The question considered here is which strain along [1-100] under uniaxial stress brings the maximum zone-centre phonon frequency without LO shift of BaTiO3 (P6_3/mmc) to 774.0 cm⁻¹, to within 1.0 cm⁻¹. It is answered by calculations in UPET 0.3.1 with PET-MAD-S 1.6. Runs were possible at -2, -1, 0, +1 and +2 % only, and the discussion below is confined to these settings.

The search begins at +1 %, where the result is 772.2 cm⁻¹. The value lies below the target. To establish the direction of the dependence, the calculation is repeated at -1 %, where the result is 781.8 cm⁻¹.

With the target bracketed by the runs at -1 % and +1 %, the next setting, 0 %, is taken from between them. It yields 777.0 cm⁻¹. A linear interpolation between the results for 0 % and +1 % suggests that the target of 774.0 cm⁻¹ would be reached at approximately +0.6 %. These two settings are neighbours, however, and neither yields a result within the tolerance, so the search ends without a match. The closer of them is +1 %, with 772.2 cm⁻¹.